## Choosing the biaxial strain in the (001) plane that gives AlGaIn2As3P (Cm) a wanted density

The question is at which biaxial strain in the (001) plane the density of AlGaIn2As3P (Cm) reaches 4.91 g/cm³, within 0.01 g/cm³. Calculations with PBEsol in the unnamed code answer it. Runs can be carried out at -1.2, 0, +1.2 and +2.4 % and at no other settings.

A first calculation at +1.2 % yields 4.84 g/cm³.
The current value is too low. From physics, stretching a crystal usually lowers its density. The search therefore moves to 0 %. This run gives 4.91 g/cm³.
That meets the target of 4.91 g/cm³. No further runs are needed.